# Finding the wanted formation energy among crystals that contain iridium

Goal: among 8 crystals that contain iridium, one with a formation energy of -0.13 eV/atom, within 0.03 eV/atom. The formation energy is calculated per candidate with r2SCAN in the unnamed plane-wave code.

For each candidate the volume per atom is already known from previous calculations, as shown below.

| candidate | volume per atom (Å³) |
|---|---|
| Al5Co2NiIr2 (P2/m) | 12.3 |
| TaIr (P4/mmm) | 15.8 |
| IrSe2 (rutile) | 20.7 |
| IrO2 (rutile) | 10.6 |
| AlInIr6 (P4/mmm) | 14.8 |
| IrS2 (rutile) | 17.6 |
| Al3RhIr2 (P4/mmm) | 13.3 |
| TaIr3 (P6_3/mmc) | 14.8 |

Within crystals that contain iridium, earlier results show that the formation energy is mostly higher when the volume per atom is larger. Candidates are chosen with this in mind. Starting with TaIr3, we get -0.73 eV/atom. Since the value is below the target, the next choice is IrSe2, whose volume per atom is larger at 20.7 Å³. The result is -0.11 eV/atom. This crystal is the one that was looked for, and the search ends.